## Finding a crystal with a wanted longitudinal speed of sound among crystals of three elements

Among 17 crystals of three elements, I looked for one with a longitudinal speed of sound of 3.87 km/s, within 0.20 km/s, calculating the longitudinal speed of sound with PBEsol in the unnamed code for one candidate at a time. From earlier calculations, the volume per atom of every candidate is already known. The values are as follows.

| candidate | structure | volume per atom (Å³) |
|---|---|---|
| Mg6Se5S | P-62m | 19.8 |
| In2AsN | P-4m2 | 21.0 |
| NbMoGe4 | P4/mmm | 15.4 |
| ZrGeO4 | I4_1/amd | 11.7 |
| AlCuMo | Imma | 13.3 |
| SrCd2F6 | P-3m1 | 13.9 |
| ThSiO4 | I4_1/amd | 13.3 |
| LuHO2 | Pa-3 | 10.0 |
| CaMg2Sb2 | P-3m1 | 27.8 |
| Ti2Al3C4 | P6_3/mmc | 10.6 |
| MgCuP | P6_3/mmc | 15.3 |
| HfTi2N3 | I4/mmm | 10.1 |
| Nb5VNi2 | P-4m2 | 15.3 |
| GaIn2As3 | P3m1 | 26.4 |
| CdPbP2 | I-42d | 26.5 |
| AlGaO3 | R32 | 9.1 |
| V6AlSn | Pm-3 | 14.1 |

Earlier results for crystals of three elements show that those with a larger volume per atom mostly have a lower longitudinal speed of sound. I used this to guide the choice of candidates. I began with SrCd2F6, whose longitudinal speed of sound came out as 4.85 km/s. To bring the value down, the next crystal needed a larger volume per atom. I took MgCuP, with 15.3 Å³, and the result was 5.54 km/s. Against the rule of thumb, MgCuP took the value away from the target, which shows that the volume per atom is not all that counts. The search continued from there. As the value was too high, I moved to In2AsN, whose volume per atom of 21.0 Å³ is larger. It gave 4.44 km/s. This value is too high. A larger volume per atom was called for, so I chose CdPbP2, at 26.5 Å³, which gave 3.89 km/s. That result identifies the crystal I was looking for, and no further candidates were examined.